The effective electron mass of crystals of space group P3m1 that contain sulfur and the search for a target value

Which of 12 crystals of space group P3m1 that contain sulfur has an effective electron mass of 0.669 mₑ, within 0.020 mₑ? To answer this, we run r2SCAN+rVV10 calculations in the unnamed code, one candidate at a time.

The table below lists the minimum direct gap for each candidate, taken from earlier calculations.

| candidate | minimum direct gap (eV) |
|---|---|
| Al4Se3S | 2.7 |
| In8TeSe6S | 0.7 |
| GeSeS | 1.0 |
| Hf2SeS3 | 1.7 |
| GeBiSb3S7 | 0.6 |
| GaIn3Se3S | 0.9 |
| Zr2SeS3 | 1.4 |
| In4Se3S | 0.9 |
| Zn2Cd2SeS3 | 1.3 |
| Mo2TeSeS2 | 1.2 |
| WMo3SeS7 | 1.2 |
| ScInCS | 1.3 |

To choose the next candidate, I rely on earlier results for crystals of space group P3m1 that contain sulfur: those with a larger minimum direct gap mostly have a larger effective electron mass.

We start with In4Se3S, whose effective electron mass comes out at 0.130 mₑ.

To raise the result, we look for a crystal with a larger minimum direct gap. Zr2SeS3, at 1.4 eV, gives 0.650 mₑ.

That is close enough to 0.669 mₑ, and the search ends with this crystal.